Which of the crystals that contain selenium reaches a target lattice thermal conductivity at 300 K

This brief searches 12 crystals that contain selenium for one whose lattice thermal conductivity at 300 K is 1.71 W/(m K), to within 0.40 W/(m K). Each candidate is calculated in turn with PBEsol, using VASP. Earlier calculations give the Debye temperature for every candidate, as shown in the table.

```
candidate,elastic Debye temperature (K)
Mg3PbSe4 (P-43m),114.1
InTlSe2 (I4/mcm),157.6
Mg2SeS (R-3m),462.2
MgZn3Se4 (I-42m),260.6
RbLaSe2 (R-3m),209.7
MgAl2Se4 (spinel),303.1
ScBSe3 (R-3c),300.8
MgHgSe2 (P3m1),171.6
CsScSe2 (R-3m),247.2
OsSe2 (Pnnm),382.7
KLiSe (P4/nmm),271.3
InCuSe2 (I-42d),228.1
```

Among crystals that contain selenium, a higher Debye temperature mostly goes with a higher lattice thermal conductivity at 300 K, according to earlier results. The search uses this to choose the next candidate. The first candidate is RbLaSe2, and its lattice thermal conductivity at 300 K comes out as 2.47 W/(m K). Too high. A lower Debye temperature should help, so MgHgSe2 (171.6 K) comes next and yields 2.07 W/(m K). With 2.07 W/(m K), MgHgSe2 meets the target, after two runs in all.